Using GPAW 26.7.0 with RPBE, candidates from 9 crystals that contain silicon are calculated one by one until one has a maximum atomic spin moment of 2.884 μB within 0.090 μB. Before the calculations, each structure was relaxed with PBE. Known values of the density of states near the Fermi level, from earlier calculations, for each candidate:

```
candidate           DOS within 0.2 eV of the Fermi level (states/eV per atom)
Cr3FeSi4 (R3)                                                           0.704
CrCo2Si (Heusler)                                                       0.541
VCo2Si (Heusler)                                                        0.797
LaMnSi2 (Cmcm)                                                          0.381
YRu3SiSn (P-6m2)                                                        0.919
Hf2CoNi3Si4 (C222)                                                      0.535
Fe2Co4SiPb (R-3m)                                                       0.624
MnCo2Si (Heusler)                                                       0.312
Co2RuSi (Heusler)                                                       1.022
```

Guiding the choice is a trend from earlier results for crystals that contain silicon: those with a higher density of states near the Fermi level mostly have a smaller maximum atomic spin moment. With Cr3FeSi4 as the starting point, the result is 0.866 μB. That is too low, so a crystal with a lower density of states near the Fermi level is next: MnCo2Si, whose density of states near the Fermi level is 0.312 states/eV per atom. It gives 2.923 μB. This is the crystal that was looked for. It meets 2.884 μB, and the search needed two runs.